# ReMoS4 (P2_1/m): finding the pressure that gives the wanted lattice parameter a

I wanted the pressure at which ReMoS4 (P2_1/m) has a lattice parameter a of 5.6745 Å, to within 0.0050 Å. To find it, I ran rev-vdW-DF2 in CP2K 2026.2. I have 0, 2, 4 and 8 GPa to choose from when setting up runs, and nothing in between.

Starting at 0 GPa, I get 5.6890 Å.

The result so far is too high. Since pressure usually shortens the lattice parameters, I moved to 2 GPa, which gives 5.6650 Å.

The two neighbouring settings 0 GPa and 2 GPa enclose the target of 5.6745 Å, but both results miss it by more than the tolerance. The best I have is 2 GPa, which gives 5.6650 Å. By linear interpolation, the target would sit at about 1.2 GPa.